## Which number of layers sets the band gap of BN (R3m) to a given value

For BN (R3m), I searched for the number of layers that gives a band gap of 5.247 eV within 0.030 eV, using r2SCAN in GPAW 26.7.0. Before these calculations, all crystal structures were relaxed with rev-vdW-DF2. The setting can only take the values 1, 2, 3 and 4 layers.

I began at 2 layers and got 5.051 eV. That is too low, and one run does not show which direction helps, so I ran 1 layer as well: 5.253 eV. That is close enough to 5.247 eV to be within the tolerance, so no further runs are needed.